Which of the crystals of space group P4/mmm has the wanted mean nearest-neighbour distance

Here I look among 10 crystals of space group P4/mmm for one with a mean nearest-neighbour distance of 2.1314 Å within 0.0300 Å, calculating each candidate in turn with PBEsol in Quantum ESPRESSO. Below is the mean atomic mass of every candidate, known before the search.

| candidate | mean atomic mass (u) |
|---|---|
| TiTa3C4 | 80 |
| Sr3ZrHf2O9 | 57 |
| Cd3SnSe4 | 96 |
| MnFeNi6 | 58 |
| HfVGe2 | 94 |
| HfRuSn2O6 | 61 |
| ReW3O12 | 58 |
| Hg2TeS | 140 |
| Cs2HF | 71 |
| Al2Co3Mo | 54 |

Earlier results for crystals of space group P4/mmm show that those with a higher mean atomic mass mostly have a larger mean nearest-neighbour distance. I use this to choose the next candidate.

For HfVGe2, my first candidate, I obtain 2.5904 Å. The value is too high, so the next candidate is HfRuSn2O6, with a lower mean atomic mass of 61 u. It yields 2.1424 Å. The result is within the tolerance, so this is the crystal I wanted.